Here 8 crystals of four elements are screened for a mean nearest-neighbour distance of 2.642 Å, within 0.030 Å. The mean nearest-neighbour distance of each candidate is computed separately with PBE+D3(BJ) in CP2K.

The candidates and their known mean atomic masses are listed below.

```
candidate,structure,mean atomic mass (u)
Ga2InAsN2,I-4m2,59.53
AlBAsN,R3m,31.68
Ga5SbAs3P,Cm,72.61
CdCu2SnTe4,I-42m,108.58
Al3Ga3SbAs5,Cm,65.54
ZnHgBiI,P3m1,150.46
CsRbSn2I6,P4/mmm,121.72
LiIn2CuTe4,I-4,101.32
```

For crystals of four elements, earlier results link mean atomic mass and mean nearest-neighbour distance. Those with a higher mean atomic mass mostly have a larger mean nearest-neighbour distance. This relation guides the choice.

The search starts with Al3Ga3SbAs5, which gives 2.476 Å. Since the result is too low, LiIn2CuTe4 is chosen next for its higher mean atomic mass of 101.32 u. It yields 2.656 Å. This value is within the tolerance. The search thus ends after two runs with this crystal.